# On the strain along [010] under uniaxial stress required for a given density of TaPO4 (Cmmm)

The aim is to find the strain along [010] under uniaxial stress at which the density of TaPO4 (Cmmm) equals 7.831 g/cm³, within a tolerance of 0.008 g/cm³. The calculations use PET-OMAD-S in UPET 0.3.1. The set of settings at which calculations were possible is limited to 0, +1, +2 and +3 %.

The first calculation, at +1 %, gives 7.947 g/cm³. At this stage the result is too high. It is known that stretching a crystal usually lowers its density, and the search therefore moves to +2 %. This setting gives 7.890 g/cm³.

A straight line through the last two results reaches the target at about +3.0 %. The nearest available setting is +3 %, which gives 7.834 g/cm³. The target is thus reached within the tolerance, and the search ends here.